# Which biaxial strain in the (0001) plane gives BN (P6_3/mmc) the strain normal to the plane we want?

I want the strain normal to the plane of BN (P6_3/mmc) to come to -0.310 %, within 0.030 %, and I search for the biaxial strain in the (0001) plane that achieves this with LDA calculations in GPAW 26.7.0. You can choose among -2, -1, +1 and +2 %, since these are the settings at which runs can be done.

I begin with -1 %, which yields -0.148 %. The value is above the target. With a single run I cannot tell the direction, so I try +2 % next and get 0.227 %. By a straight line through the two most recent points, the target lies at about -2.3 %. At -2 %, the closest setting I can use, I get -0.307 %. That is within the tolerance, which ends the search.